Among 13 crystals that contain gallium, which one has a minimum direct gap of 1.12 eV, within 0.10 eV? We calculate the minimum direct gap one candidate at a time with optB88-vdW in CP2K. From earlier calculations we already know the mean nearest-neighbour distance of each candidate, which is listed here:

| candidate | structure | mean nearest-neighbour distance (Å) |
|---|---|---|
| ScGaO3 | R3c | 1.9755 |
| GaAlP2 | I-42d | 2.3809 |
| MgGaInO4 | R3m | 2.0143 |
| YScGaN3 | Imm2 | 2.2167 |
| GaAlN2 | P3m1 | 1.9184 |
| GaSe | C2/m | 2.5117 |
| AgGaS2 | I-42d | 2.3853 |
| NaGaTe2 | R3m | 3.0252 |
| Al2GaP3 | Imm2 | 2.3821 |
| Al3Ga3As4P2 | Cm | 2.4299 |
| ScGaN2 | P3m1 | 2.0125 |
| Sc3GaO6 | R3 | 2.0205 |
| AlGa4As5 | R3m | 2.4928 |

So, going by earlier results for crystals that contain gallium, a larger mean nearest-neighbour distance mostly means a smaller minimum direct gap, and that is how the candidate is chosen. We start with GaAlN2, and its minimum direct gap comes out as 2.66 eV. The result is too high, so a crystal with a larger mean nearest-neighbour distance comes next: GaAlP2, with a mean nearest-neighbour distance of 2.3809 Å. It gives 1.81 eV. We're above the target, so we pick GaSe, whose mean nearest-neighbour distance of 2.5117 Å is larger. That gives 1.19 eV. With that result, close to 1.12 eV, this crystal is the one the search was looking for.